Target mean nearest-neighbour distance for TiSi (Pnma): a search over strain along [001] under uniaxial stress

I search for the strain along [001] under uniaxial stress that brings the mean nearest-neighbour distance of TiSi (Pnma) to 2.4974 Å ± 0.0004 Å, calculating with PBE in the unnamed plane-wave code. The settings I can compute are limited to 0, +1, +2 and +3 %.

Starting at 0 %, I get 2.4876 Å. So far the result is too low. Because stretching a crystal usually moves its atoms apart, the next run used +1 %. It gives 2.4965 Å. The last step went the right way but not far enough, so I go on to +2 %. It gives 2.4976 Å. That is within the tolerance, so the search ends here.